Looking for the biaxial strain in its plane that puts the band gap of Mo2Se3S (single layer) at 1.85 eV to within 0.02 eV, using HSE06@PBE calculations in GPAW 26.7.0. All geometries had been relaxed with r2SCAN before this step. The available settings are limited to -1.6, -0.8, 0, +0.8 and +1.6 %, and the answer must be sought among these.

The first run, at 0 %, gives 1.93 eV. That is too high, and one run doesn't show which way to go, so we tried -0.8 % next. It gives 2.02 eV.

Drawing a straight line through the last two points puts the target near +0.71 %. So next is +0.8 %: 1.84 eV. Close enough to 1.85 eV, so we're done.